# Finding the biaxial strain in the (0001) plane at which VSbSe4 (P6_3/mmc) reaches a chosen volume per atom

We wish to determine the biaxial strain in the (0001) plane that brings the volume per atom of VSbSe4 (P6_3/mmc) to 21.646 Å³, to within 0.040 Å³. The calculations are made in VASP with PBE+D3(BJ). Only the settings -3.6, -2.4, -1.2 and 0 % are available for the calculations.

A first calculation is made at 0 %. The result is 22.051 Å³. The value so far is too high. We know that stretching a crystal usually gives it more volume, so the next setting to try is -1.2 %. It gives 21.832 Å³. A linear estimate from the last two runs places the target near -2.2 %. The closest setting we can use is -2.4 %, and there the result is 21.625 Å³. This is within the tolerance of the target, so the search ends here after three runs.

For reference, every run from the preceding steps is collected in the following table, in the order of execution.

```
strain (%),volume per atom (Å³)
0,22.051
-1.2,21.832
-2.4,21.625
```